Here we search among 9 crystals of space group P6_3/mmc for a crystal with a volume per atom of 17.541 Å³, give or take 0.400 Å³. Each candidate is calculated separately with r2SCAN+D3(BJ) in the unnamed plane-wave code. For each candidate the mean atomic mass is known in advance, as the following table shows.

| candidate | mean atomic mass (u) |
|---|---|
| VSe2 | 69.6 |
| VTe2 | 102.0 |
| AlCuO2 | 30.6 |
| Cu3Sn | 77.3 |
| WS2 | 82.7 |
| LiZrTa | 93.0 |
| GaSe | 74.3 |
| PtS2 | 86.4 |
| VS2 | 38.4 |

A helpful pattern comes from earlier results for crystals of space group P6_3/mmc: when the mean atomic mass is higher, the volume per atom is mostly larger too. We use this to decide where to look.

1. For Cu3Sn, the first candidate, the result is 13.715 Å³.
2. To bring the value up toward the target, we pick a crystal with a higher mean atomic mass, namely LiZrTa with 93.0 u. It yields 17.729 Å³.

So this is the crystal we were looking for, with a result close enough to 17.541 Å³. The search took two runs.